Goal: a volume per atom of 28.6 Å³ (within 0.1 Å³) for La3InN (Pm-3m), to be reached by adjusting the biaxial strain in the (001) plane. All runs used SCAN in VASP. Settings available for the runs: 0, +1.5, +3 and +4.5 %. Nothing in between could be run.

A first calculation at 0 % gave 26.8 Å³. The value so far was too low. Since stretching a crystal usually gives it more volume, the next run used +3 %, on the side this pointed to, and gave 28.0 Å³. The last two results, joined by a straight line, put the target near +4.5 %. The next run was at +4.5 %, the closest available, and gave 28.6 Å³. The search ended here, since the result was inside the tolerance. Total: three runs.